Suppose we need a crystal with an elastic constant C13 of 88.4 GPa, within 3.0 GPa, from a set of 8 crystals of space group I4/mcm. Calculations with PBE in the unnamed code are done for one candidate after another.

The following table gives the mean nearest-neighbour distance of the candidates, as found in earlier calculations.

| candidate | mean nearest-neighbour distance (Å) |
|---|---|
| MnSi2 | 2.41 |
| SrTiO3 | 2.11 |
| Na2Zn | 3.05 |
| KBa4Sb3O | 2.88 |
| In2Pt | 2.86 |
| KBa4Bi3O | 2.93 |
| InRuSn4 | 2.92 |
| KBa4P3O | 2.68 |

The choice is guided by a trend seen in earlier results for crystals of space group I4/mcm: a larger mean nearest-neighbour distance mostly comes with a lower elastic constant C13.

1. A first calculation for SrTiO3 yields an elastic constant C13 of 109.8 GPa.
2. This is too high, so we turn to a crystal with a larger mean nearest-neighbour distance: MnSi2, with 2.41 Å. It gives 87.1 GPa.

It matches the target of 88.4 GPa, and the search stops with this crystal.